We seek, among 10 gallium vacancies in crystals that contain selenium, a crystal with a defect formation energy of 4.18 eV to within 0.10 eV. Each candidate is calculated in turn with PET-OMat-S, using UPET 0.3.1.

The table below gives the outward shift of the neighbours of every candidate, taken from earlier calculations.

```
candidate   crystal structure                                                       defect  mean outward shift of neighbours (Å)
Ga2Se3                     Cc                   Ga vacancy (site 2 of 2), cell of 29 atoms                                  -0.4
Ga4In2SeS5                  –            Ga vacancy (site 3 of 4), sheet, cell of 35 atoms                                  -0.7
Ga2SeS2                I4_1md                                 Ga vacancy, cell of 39 atoms                                  -0.3
Ga2BiSe4               P4/nnc                   Ga vacancy (site 1 of 2), cell of 27 atoms                                   0.2
SrGa2Se4                 Cccm                                 Ga vacancy, cell of 27 atoms                                  -0.2
Ga2FeSe4                P-42m                                 Ga vacancy, cell of 27 atoms                                  -0.1
GaSe                        –            Ga vacancy (site 1 of 3), sheet, cell of 35 atoms                                  -0.4
Ga2SeS                      –  Ga vacancy (next to 1 Ga and 3 Se), sheet, cell of 35 atoms                                  -0.3
NaGaSe2                I4/mcm                                 Ga vacancy, cell of 31 atoms                                   0.0
Ga2TeSe                     –  Ga vacancy (next to 1 Ga and 3 Se), sheet, cell of 35 atoms                                  -0.6
```

The candidates are chosen with a rule drawn from earlier results for gallium vacancies in crystals that contain selenium, in which those with a larger outward shift of the neighbours have mostly shown a higher defect formation energy.

The first candidate is the Ga vacancy in GaSe, whose defect formation energy comes out as 1.70 eV. This is too low, so a crystal with a larger outward shift of the neighbours comes next: the Ga vacancy in Ga2BiSe4, whose outward shift of the neighbours is 0.2 Å. It gives 4.17 eV. With this value inside the tolerance, the crystal in question has been found.